Screening crystals of space group C2/m for a chosen mean nearest-neighbour distance

The target is a mean nearest-neighbour distance of 2.1711 Å, within 0.0300 Å. The candidates are 11 crystals of space group C2/m. Each run uses PET-OMAD-S in UPET on one candidate.

The mean atomic mass is known for all candidates. The table lists it.

| candidate | mean atomic mass (u) |
|---|---|
| Mg3Zn2O5 | 28.4 |
| Sc4GaN5 | 32.0 |
| Ge3Sn2Se5 | 85.0 |
| Al5Tl2 | 77.7 |
| CoGe | 65.8 |
| ZrPtSn2S8 | 65.0 |
| ZrHfN2 | 74.4 |
| Ge5Sn2Se7 | 82.4 |
| Sc2BN3 | 23.8 |
| Hf8C3N3 | 107.6 |
| Hf3Ti2WN6 | 74.9 |

Within crystals of space group C2/m, the mean nearest-neighbour distance is mostly larger where the mean atomic mass is higher. This rule from earlier results directs the search. The search starts with Ge5Sn2Se7. The result is 2.7624 Å. The value is above the target. The next candidate should have a lower mean atomic mass. Sc4GaN5 has 32.0 u, and it gives 2.1955 Å. The tolerance is met. The search ends after two runs.